## Search for the biaxial strain in the (0001) plane that gives LaYCl6 (P-6) a target mean nearest-neighbour distance

The question is at which biaxial strain in the (0001) plane the mean nearest-neighbour distance of LaYCl6 (P-6) reaches 2.874 Å, within 0.001 Å. Calculations with PBE in SIESTA answer it. No runs can be made at settings other than 0, +1, +2 and +3 %.

A first run at 0 % gives 2.885 Å. Step one took the extreme setting. The value came out too high. This leaves settings on a single side. +2 % is chosen next. The result is 2.874 Å. The condition is fulfilled. No further runs are needed.